Films with (11-20) faces screened for a target surface energy

Which of 12 films with (11-20) faces has a surface energy of 0.86 J/m², within 0.05 J/m²? The surface energy is calculated with PBEsol in Quantum ESPRESSO 7.5, one candidate at a time.

Values of mean nearest-neighbour distance for the candidates are known from earlier calculations and are given in the following table.

| candidate | crystal structure | film | mean nearest-neighbour distance (Å) |
|---|---|---|---|
| In2SbP(11-20) | P3m1 | 4.4 Å | 2.5599 |
| AlBPN(11-20) | P3m1 | 9.5 Å | 1.7141 |
| BaTaSbO6(11-20) | P312 | 10.7 Å | 2.0119 |
| ZnCdHgSe3(11-20) | P3m1 | 10.5 Å | 2.5131 |
| MgSe(11-20) | wurtzite | 6.3 Å | 2.5181 |
| BaHfN2(11-20) | R3m | 7.3 Å | 2.1246 |
| Cd2HgTe2Se(11-20) | P3m1 | 4.5 Å | 2.6619 |
| Al2O3(11-20) | R3m | 6.0 Å | 1.7821 |
| MoN(11-20) | WC type | 8.5 Å | 2.1045 |
| CuAgAuSn(11-20) | P3m1 | 4.2 Å | 2.5621 |
| GaInSbN(11-20) | R3m | 7.8 Å | 2.1386 |
| AlAs(11-20) | wurtzite | 18.0 Å | 2.4417 |

Previous results show that, for films with (11-20) faces, the mean nearest-neighbour distances and surface energies mostly move in opposite directions: a larger mean nearest-neighbour distance goes with a lower surface energy. The choice was made accordingly.

1. ZnCdHgSe3(11-20) is calculated first: 0.26 J/m².
2. Too low. Next is GaInSbN(11-20), whose mean nearest-neighbour distance is smaller (2.1386 Å). Result: 0.34 J/m².
3. Since the result is too low, Al2O3(11-20) follows, its mean nearest-neighbour distance being smaller at 1.7821 Å. It gives 1.20 J/m².
4. By the linear estimate, the mean nearest-neighbour distance should be about 1.9230 Å. Nearest among the remaining crystals: BaTaSbO6(11-20), 2.0119 Å, giving 0.96 J/m².
5. From a straight line through the latest two points, a mean nearest-neighbour distance of about 2.1076 Å is expected. MoN(11-20) (2.1045 Å) is calculated next: 2.24 J/m².
6. Contrary to expectation, MoN(11-20) lies further from the target. So the mean nearest-neighbour distance alone does not decide the outcome, and the search goes on. To bring the value down, BaHfN2(11-20) is calculated (mean nearest-neighbour distance 2.1246 Å, larger): 0.86 J/m².

The crystal sought is therefore this one. No further candidates were examined.